### Selecting a crystal by minimum direct gap from a set of crystals that contain zinc

The task is to pick from 12 crystals that contain zinc the one whose minimum direct gap comes within 0.200 eV of 1.930 eV. Calculations with GLLB-SC in GPAW are run for one candidate at a time. The calculations were done on structures relaxed beforehand with a separate method, PBEsol.

The table below gives the mean atomic mass of each candidate, which is known in advance.

| candidate | structure | mean atomic mass (u) |
|---|---|---|
| ScZnAlC2 | P-4m2 | 32.3 |
| ZnCO3 | R-3c | 25.1 |
| ZnSnO3 | R-3 | 46.4 |
| ZnCd7S8 | P3m1 | 69.3 |
| ZnSiN2 | Pna2_1 | 30.4 |
| Zn4TeSe3 | P3m1 | 78.3 |
| ZnTe | P6_422 | 96.5 |
| Zn2HgSeS2 | Imm2 | 79.1 |
| Zn5Te4Se | Imm2 | 91.6 |
| Zn2CdO3 | Cm | 48.5 |
| Zn3Hg3SeS5 | P3m1 | 86.4 |
| ZnCdTeSe | R3m | 96.1 |

For crystals that contain zinc, earlier results indicate that mean atomic mass and minimum direct gap mostly run against each other. A higher mean atomic mass tends to mean a smaller value of minimum direct gap, and we let this steer the search.

1. For ZnCO3, our first candidate, the result is 7.156 eV.
2. The value lies above the target, so the next candidate should have a higher mean atomic mass. We take ZnCdTeSe, with 96.1 u, and obtain 1.478 eV.
3. If the last two results are joined by a straight line, the target falls at a mean atomic mass of about 90.4 u. The remaining candidate closest to this is Zn5Te4Se, with 91.6 u, and we find 1.896 eV.

We have therefore found the crystal we were looking for, after three runs in total.